From a set of 14 crystals that contain rubidium, a crystal with a minimum direct gap of 3.370 eV is sought, with a tolerance of 0.200 eV. The minimum direct gap is computed for one candidate at a time using r2SCAN in GPAW 26.7.0. The table below lists the previously calculated formation energy for each of the candidates.

| candidate | structure | formation energy (eV/atom) |
|---|---|---|
| RbSrCO3F | P-6m2 | -2.61 |
| CsRbH2 | P4/mmm | -0.25 |
| RbBr | rock salt | -2.09 |
| Rb2Pt3S4 | Fmmm | -0.88 |
| Rb2SiF6 | Fm-3m | -3.38 |
| RbNaH2 | P4/mmm | -0.16 |
| Rb3Sb | Fm-3m | -0.50 |
| Rb3SiH7 | P4/mbm | -0.25 |
| Rb2LiLuCl6 | R-3m | -2.40 |
| Rb2PtC2 | P-3m1 | -0.21 |
| Rb4SiO4 | P-1 | -2.12 |
| RbScSe2 | R-3m | -1.87 |
| RbBSe3 | P2_1/c | -0.67 |
| CsRbSnI5Br | Imm2 | -1.27 |

The selection of candidates is guided by earlier results for crystals that contain rubidium, in which a higher formation energy mostly goes with a smaller minimum direct gap.

For RbNaH2, the first crystal considered, the calculation gives 2.504 eV.

As the result is too low, a candidate with a lower formation energy is taken next. For RbBSe3 (-0.67 eV/atom), the calculation gives 1.999 eV.

The result for RbBSe3 moved away from the target, contrary to the rule of thumb, which shows that the formation energy is not the only factor. The search continues. Since the result falls short of the target, the next candidate should have a lower formation energy. CsRbSnI5Br, at -1.27 eV/atom, is selected and yields 0.514 eV.

The calculation for CsRbSnI5Br moves the result away from the target. Since this contradicts the rule of thumb, the formation energy cannot be the only relevant factor. The search proceeds with the remaining candidates. Being below the target, this result points to a crystal with a lower formation energy. RbSrCO3F, whose formation energy is -2.61 eV/atom, gives 4.795 eV.

From the last two results, a linear estimate indicates a formation energy of approximately -2.16 eV/atom. The next candidate is therefore Rb4SiO4 (-2.12 eV/atom), with the result 3.295 eV.

This crystal is therefore the one sought, and the search ends after five runs.